The question is which of 11 crystals of three elements reaches a formation energy of −0.61 eV/atom, with a tolerance of 0.10 eV/atom. Candidates are calculated individually with PBE in CP2K 2026.2. The candidates and their known mean atomic mass are as follows.

| candidate | mean atomic mass (u) |
|---|---|
| Li8S3O (Pm-3m) | 14.0 |
| SiGe7Sn2 (Imm2) | 77.4 |
| BaMgGe (P4/nmm) | 78.1 |
| Pt2NCl (P4_2) | 109.9 |
| ZnPb3Se4 (R-3m) | 125.4 |
| TiTa2Ru3 (P4/mmm) | 118.8 |
| Zr3Ge3N8 (R3) | 43.1 |
| LaY3O6 (R3) | 50.2 |
| PdIrSi (P-62m) | 108.9 |
| Nb3C2N (P6_322) | 52.8 |
| ZrHfO4 (P2_1/c) | 55.6 |

In earlier results for crystals of three elements, the mean atomic mass and the formation energy mostly rise together: a higher mean atomic mass comes with a higher formation energy. This is used to select candidates. For the first candidate, LaY3O6, the formation energy comes out as −3.47 eV/atom. Below target. Next is ZnPb3Se4, chosen for its higher mean atomic mass (125.4 u), with the result −0.49 eV/atom. On a linear estimate, the target corresponds to a mean atomic mass of about 122.4 u. Among the candidates not yet tried, TiTa2Ru3 is closest with 118.8 u. Its result is −0.47 eV/atom. The value for TiTa2Ru3 went the wrong way, which shows that mean atomic mass does not fully determine the result. The search continues. To bring the value down, PdIrSi is calculated next, with a lower mean atomic mass of 108.9 u. It yields −0.48 eV/atom. The result is too high, so the next candidate has a lower mean atomic mass: BaMgGe, at 78.1 u. It gives −0.54 eV/atom. The result matches the target of −0.61 eV/atom within the tolerance, so this crystal is the one sought.